Among 14 crystals that contain germanium, the goal is a band gap of 3.91 eV, within 0.20 eV. Candidates are calculated individually with HSEsol using VASP. For the structures themselves, a relaxation with PBE was done first, and these calculations start from it. For each candidate, the known mean atomic mass is given in the following table.

\begin{tabular}{lrr}
\hline
candidate & structure & mean atomic mass (u) \\
\hline
CdGeSbN & P3m1 & 80 \\
CoGe & P2\_13 & 66 \\
Si7Ge & P-43m & 34 \\
CaCdGeSe3 & P-6 & 77 \\
TiGe2O6 & C222 & 32 \\
In2SiGeO7 & Cm & 40 \\
K2Ag2GeSe4 & Fddd & 76 \\
MgGeO3 & R32 & 29 \\
Hf2TiGeO8 & P1 & 50 \\
GeSe2 & I-42d & 77 \\
HfIn2GeO7 & Cm & 54 \\
Si3Ge4Sn & P-43m & 62 \\
SiGe & P-6m2 & 50 \\
ZnGeN2 & P2\_1/c & 42 \\
\hline
\end{tabular}

To choose the next candidate, it helps that for crystals that contain germanium a higher mean atomic mass has mostly gone with a smaller band gap in earlier results.

I started with TiGe2O6, whose band gap comes out as 5.53 eV. Since the result is too high, I moved to a crystal with a higher mean atomic mass, namely Hf2TiGeO8 (50 u), which gives 4.66 eV. From a straight line through the two most recent results, the target should sit at a mean atomic mass of about 66 u. The best match left is CoGe at 66 u, giving 0.00 eV. A linear estimate based on the last two results points to a mean atomic mass of around 53 u. I took HfIn2GeO7, whose mean atomic mass of 54 u is closest, and got 3.89 eV. That is within tolerance, so this crystal is the answer to the search.